## Finding the strain along [1-100] under uniaxial stress that gives GeSeS (P3m1) a chosen volume per atom

The question is what strain along [1-100] under uniaxial stress brings the volume per atom of GeSeS (P3m1) to 21.664 Å³, give or take 0.009 Å³. It is settled by PBE+D3 calculations in CP2K. Runs are possible only at -0.5, 0, +0.5 and +1 %.

Starting at 0 %, the value comes out at 21.638 Å³.
The value so far is too low. Since stretching a crystal usually gives it more volume, the next setting is +0.5 %, on the side this points to. It gives 21.682 Å³.
Closest result: +0.5 %, at 21.682 Å³. It is still outside the tolerance. The target of 21.664 Å³ falls between the results for the neighbouring settings 0 % and +0.5 %, and a straight line between them reaches it at about +0.30 %. No setting fits.